Finding the biaxial strain in the (0001) plane that gives CsK2 (P6_3/mmc) a chosen mean nearest-neighbour distance

The aim is to find the biaxial strain in the (0001) plane that brings the mean nearest-neighbour distance of CsK2 (P6_3/mmc) to 4.368 Å, to within 0.005 Å. Each run is a calculation with LDA in GPAW. Calculations are available only at -3, -2, -1 and 0 %.

The first run, at 0 %, gives 4.463 Å. So far the value is too high. It is known that stretching a crystal usually moves its atoms apart, and this points to -1 % as the next setting. The calculation there gives 4.431 Å. The last two runs, joined by a straight line, point to about -3.0 %. The nearest setting on offer is -3 %. It gives 4.366 Å. This meets the target: at -3 % the value is 4.366 Å, close enough to 4.368 Å. The search took three runs.